Here are 10 crystals that contain hafnium. We want one whose mean nearest-neighbour distance comes to 2.5742 Å, within 0.0300 Å. Candidates are calculated one after another with MACE-MPA-0 in MACE.

Before any calculation, the mean atomic mass of every candidate is at hand:

| candidate | mean atomic mass (u) |
|---|---|
| Ba3HfTiO7 (I4mm) | 62.53 |
| HfAu (CsCl type) | 187.73 |
| HfGa (WC type) | 124.11 |
| Li2HfMoO6 (C2) | 38.43 |
| BaHfS3 (I4/mcm) | 82.40 |
| HfTa3Si3Ge (Pm) | 109.78 |
| BaEuHfTiO6 (F-43m) | 61.16 |
| HfTiCrN3 (Imm2) | 53.40 |
| Hf3NbO8 (C222) | 63.03 |
| Hf3CoPd2Ge3 (Amm2) | 113.90 |

In earlier results for crystals that contain hafnium, those with a higher mean atomic mass mostly had a larger mean nearest-neighbour distance. This rule shapes which candidate comes next.

The search opens with BaEuHfTiO6. Its mean nearest-neighbour distance is 2.1806 Å. The result is too low. The next pick is Hf3CoPd2Ge3, with a higher mean atomic mass of 113.90 u. It returns 2.5610 Å. This crystal is the one the search was looking for.